Which biaxial strain in the (100) plane brings the mean nearest-neighbour distance of HfSi (Pnma) to 2.6238 Å, within 0.0030 Å? PET-OMat-S calculations in UPET give the answer. We can run at -1.2, 0, +1.2 and +2.4 % only.

At +1.2 %, the first run gives 2.6076 Å.

The current result is too low. This points to +2.4 %, because stretching a crystal usually moves its atoms apart, and the run at +2.4 % gives 2.6231 Å. That is close enough to the target of 2.6238 Å, and the search stops after two runs.